At which strain along [100] under uniaxial stress does the volume per atom of CoNi2Cu3Sn2 (Pm) reach 13.54 Å³? We allow a tolerance of 0.01 Å³ and find the answer with MACE-MPA-0 calculations in MACE 0.3.16. To answer this, we work with a short list of settings: -3, -1.5, 0, +1.5 and +3 %. No other settings can be used for the runs.

To start, we run the calculation at -1.5 %. It gives 13.41 Å³. Let us use what we know from physics. The current value is too low, and stretching a crystal usually gives it more volume. That points us toward +1.5 %, and the calculation gives 13.54 Å³. This is close enough to the target of 13.54 Å³, so the search ends after two runs.